# Which of the crystals with the antifluorite structure reaches the wanted maximum zone-centre phonon frequency without LO shift

Target: a maximum zone-centre phonon frequency without LO shift of 278.86 cm⁻¹ ± 10.00 cm⁻¹, among 14 crystals with the antifluorite structure. Each maximum zone-centre phonon frequency without LO shift is calculated individually with PBEsol in VASP.

The mean atomic mass of each candidate is already known:

| candidate | mean atomic mass (u) |
|---|---|
| In2Pb | 146 |
| Mg2Ge | 40 |
| Ni2Si | 48 |
| Pt2Si | 139 |
| In2Bi | 146 |
| Al2Mo | 50 |
| In2Ni | 96 |
| Co2P | 50 |
| Al2Pd | 53 |
| Be2Ge | 30 |
| Zn2Pb | 113 |
| Hg2Ge | 158 |
| Sn2Pb | 148 |
| Ir2Sb | 169 |

The choice of candidate follows a trend seen in earlier results for crystals with the antifluorite structure: a higher mean atomic mass mostly comes with a lower maximum zone-centre phonon frequency without LO shift.

The search begins with Co2P, whose maximum zone-centre phonon frequency without LO shift is 421.43 cm⁻¹. Above the target, so the search turns to a higher mean atomic mass. Zn2Pb, at 113 u, yields 119.11 cm⁻¹. A straight line through the last two results puts the target at a mean atomic mass of about 80 u. Of the remaining candidates, In2Ni comes nearest (96 u) and gives 182.07 cm⁻¹. That is too low, so a crystal with a lower mean atomic mass comes next: Al2Pd, with a mean atomic mass of 53 u. It gives 283.49 cm⁻¹. This crystal meets the target of 278.86 cm⁻¹ within tolerance, so the search stops.